Calculations (PBEsol, the unnamed code) are used to find at which biaxial strain in the (11-20) plane the volume per atom of ZrTiVN3 (P3m1) equals 9.468 Å³, to within 0.020 Å³. Only the settings -3, -2, -1 and 0 % are available for calculation.

The search begins at -2 %, which gives 9.588 Å³.

Result so far: too high. It is known that stretching a crystal usually gives it more volume. Accordingly, -3 % was run next and gave 9.477 Å³. This is within the tolerance, and the search ends.